Which of these 11 crystals of space group Cmcm has a maximum zone-centre phonon frequency without LO shift of 452 cm⁻¹, within 30 cm⁻¹? To find out, we calculate the maximum zone-centre phonon frequency without LO shift candidate by candidate, with MACE-MPA-0 in MACE 0.3.16. Earlier calculations provide the mean nearest-neighbour distance of every candidate, which we collect here.

```
candidate,mean nearest-neighbour distance (Å)
Mo3B,2.33
CaSeO4,1.79
TaMo2,2.73
ZrGe2,2.70
ZrSn2,2.98
InCd2C,2.45
ZrPb2,3.12
ThFe2SiC,2.09
NaCu2Br3,2.60
Li4SiO4,1.80
WSiSn,2.69
```

In earlier results for crystals of space group Cmcm, crystals whose mean nearest-neighbour distance is larger mostly have a maximum zone-centre phonon frequency without LO shift that is lower. This gives us a reasonable order in which to try the candidates. We start the search with WSiSn and obtain 289 cm⁻¹. The result is below the target. We therefore choose a candidate with a smaller mean nearest-neighbour distance, namely InCd2C at 2.45 Å, and obtain 449 cm⁻¹. The result lies within the tolerance, which makes this the crystal sought. No further candidates need to be checked.